### Search over biaxial strain in the (100) plane for a target volume per atom in GaInCu2Se4 (I-4)

Which biaxial strain in the (100) plane gives GaInCu2Se4 (I-4) a volume per atom of 24.07 Å³, within 0.02 Å³? Runs with CHGNet 0.3.0 in the chgnet package are used to find it. Runs are available only at -1.5, 0, +1.5 and +3 %.

The search starts at 0 %. The result is 23.96 Å³. The last result was too low. The next setting was chosen on the side indicated by a known effect. That effect is that stretching a crystal usually gives it more volume. With +1.5 %, the value is 24.06 Å³. This is within the tolerance of the target, so the search stops.